### Tuning the volume per atom of BaTeF6 (Fdd2) by strain along [010] under uniaxial stress

The aim is to find the strain along [010] under uniaxial stress that gives BaTeF6 (Fdd2) a volume per atom of 15.984 Å³, to within 0.010 Å³. Runs with PBEsol in VASP settle the question. Runs are available only at the following settings: -2, -1, 0, +1 and +2 %.

The search starts at 0 %, which gives 15.832 Å³.

So far the result is too low. It is known that stretching a crystal usually gives it more volume, which points the search toward +1 %. That run gives 15.902 Å³.

The last two runs, joined by a straight line, give an estimate of about +2.2 %. The next run therefore goes to +2 %, the nearest available setting, giving 15.986 Å³.

That is within the tolerance, so the search ends here.